Which of 10 crystals of space group I-4m2 has an electronic permittivity of 4.53, within 0.03? The electronic permittivity is calculated for one candidate at a time, with PBE in VASP. For each candidate, the minimum direct gap had already been calculated. These values are collected in the table below.

```json
[
  {"candidate": "YNbSi2O8", "minimum direct gap (eV)": 2.7},
  {"candidate": "ScNbSi2O8", "minimum direct gap (eV)": 3.0},
  {"candidate": "ZrGeO4", "minimum direct gap (eV)": 3.1},
  {"candidate": "LaNbSi2O8", "minimum direct gap (eV)": 2.4},
  {"candidate": "ZrHfTi2O8", "minimum direct gap (eV)": 3.4},
  {"candidate": "Zr2SiSnO8", "minimum direct gap (eV)": 3.4},
  {"candidate": "HfTiGe2O8", "minimum direct gap (eV)": 2.9},
  {"candidate": "Ce2SiSnO8", "minimum direct gap (eV)": 1.4},
  {"candidate": "YTaSi2O8", "minimum direct gap (eV)": 3.5},
  {"candidate": "YTaO4", "minimum direct gap (eV)": 3.0}
]
```

For crystals of space group I-4m2, earlier results indicate that the electronic permittivity mostly falls as the minimum direct gap rises. Candidates were therefore chosen on this basis.

The first candidate is LaNbSi2O8, and its electronic permittivity comes out as 4.62.

Since the value is too high, a candidate with a larger minimum direct gap is chosen. YNbSi2O8 (2.7 eV) gives 4.50.

The target of 4.53 is matched within the tolerance by this crystal, and the search was closed after two runs.